The target was a work function of 3.346 eV for Li (hcp), within 0.006 eV, reached by varying the thickness of a film with (0001) faces. The calculations used LDA in ABINIT 10.8.3. Structure relaxation had been done earlier with PBEsol. Runs were possible only at 5, 10, 15 and 20 Å.

A first calculation at 10 Å returned 3.452 eV. The value was above the target. With a single run the direction was unknown, so a second run followed at 5 Å, giving 3.508 eV. The direction was wrong, so the search turned to 20 Å, which gave 3.347 eV. With 3.347 eV at 20 Å, the target of 3.346 eV was reached after three runs.